## Screening crystals that contain magnesium for a target minimum direct gap

The question is which of 12 crystals that contain magnesium has a minimum direct gap of 5.10 eV, within 0.20 eV. I calculate the minimum direct gap with LDA in Quantum ESPRESSO, one candidate at a time. Before these calculations, PBEsol serves to relax the crystal structures. Here is the known mean atomic mass of every candidate.

```
candidate          mean atomic mass (u)
MgZnCd2Se4 (Amm2)                 78.80
MgBe2N2 (P-3m1)                   14.07
Mg2CrWO8 (Amm2)                   34.37
MgF2 (rutile)                     20.77
MgZnO2 (Pmn2_1)                   30.42
Mg3HgSeS3 (P3m1)                  56.08
ScAlMgO4 (R3m)                    22.89
MgZnF4 (Cmmm)                     27.61
MgGeO3 (R-3)                      28.99
Mg2SiO4 (spinel)                  20.10
Mg4Se3S (P-43m)                   45.77
MgCdS2 (P3m1)                     50.21
```

The choice follows a trend from earlier results for crystals that contain magnesium: a higher mean atomic mass mostly comes with a smaller minimum direct gap. First comes MgZnO2. Its minimum direct gap is 1.83 eV. The result falls short, so a crystal with a lower mean atomic mass comes next. For MgBe2N2 (14.07 u) I get 5.16 eV. MgBe2N2 meets the target with 5.16 eV, after two runs.